Finding the share of Ga replaced by In that gives Ga2S3 (Cc) a chosen density

The goal is to find the share of Ga replaced by In that gives Ga2S3 (Cc) a density of 4.056 g/cm³, within 0.030 g/cm³. Calculations with PET-OMat-S+D3(BJ) in UPET are used for this. The calculations can only be done at 0, 25, 50, 75 and 100 %.

A first run is made at 0 %. It gives 3.669 g/cm³.

The first result, taken at the outermost setting, was under the target. The search can only move one way from there, so 25 % followed, giving 3.853 g/cm³.

A linear estimate from the last two runs puts the target near 53 %. The closest setting I can use is 50 %. The result there is 3.944 g/cm³.

A straight line through the last two runs reaches the target at about 81 %. The nearest available setting is 75 %. It gives 4.069 g/cm³.

This result is within the tolerance of the target. The search ends here.